**Search over shear strain between [1-100] and [11-20] for the minimum direct gap of SiC (wurtzite)**

The question is which shear strain between [1-100] and [11-20] brings the minimum direct gap of SiC (wurtzite) to 3.844 eV, within 0.008 eV. It is answered with PBEsol in VASP 6.6.1. The data set covers 0, +1.5, +3 and +4.5 % and no other settings.

Run 1 is at +1.5 %. The result is 3.791 eV. This is too low. One run does not show which way to go, so a second run is made at +3 %. It gives 3.735 eV. A linear estimate from the last two runs gives about +0.1 %. We run at the nearest setting, 0 %, and get 3.848 eV. The target is met within the tolerance. The search ends after three runs.